The question is at which pressure the band gap of CSO (R3m) reaches 8.82 eV, to within 0.08 eV. We answer it by calculation with QSGW in VASP. Before these calculations, the structures had been relaxed with a different method, HSE06+D3. We should keep in mind that runs can only be made at the following settings: 0, 0.5, 1 and 2 GPa.

Starting at 0 GPa, we find 9.45 eV.

With the first run at one end of the range and its value too high, there is only one direction left to search. 0.5 GPa comes next and yields 9.25 eV.

From a linear estimate based on the last two runs, the target should lie near 1.58 GPa. The run at 2 GPa, as close as the settings allow, gives 8.62 eV.

The target lies between the results at 0.5 GPa and 2 GPa, so we try 1 GPa, which lies between them. It gives 9.00 eV.

No setting delivers a result within the tolerance. The target of 8.82 eV is bracketed by the adjacent settings 1 GPa and 2 GPa, but neither one is close enough. We therefore report 1 GPa, with 9.00 eV, as the nearest, and note that a linear estimate puts the target at about 1.47 GPa.